We searched for the shear strain between [010] and [001] at which Fe5Ni4AgPt2 (Pmm2) had a mean nearest-neighbour distance of 2.506 Å, allowing a deviation of 0.001 Å. All runs used EAM in LAMMPS 22 Jul 2025. We restricted ourselves to 0, +0.75, +1.5 and +2.25 %, because no calculations could be carried out at any other setting.

As a starting point we chose +0.75 %. The result was 2.515 Å.

Too high. One run did not tell us the direction, so we made a second one at +2.25 % and got 2.503 Å.

With the target between the results at +0.75 % and +2.25 %, we chose +1.5 % as the next setting. It gave 2.510 Å.

Neither +1.5 % nor +2.25 % gave a result within the tolerance, although the target of 2.506 Å fell between them, and no setting lay between these two. The best we could do was +2.25 %, at 2.503 Å. Drawing a straight line between the two results, we estimated that the target would be reached at about +1.93 %.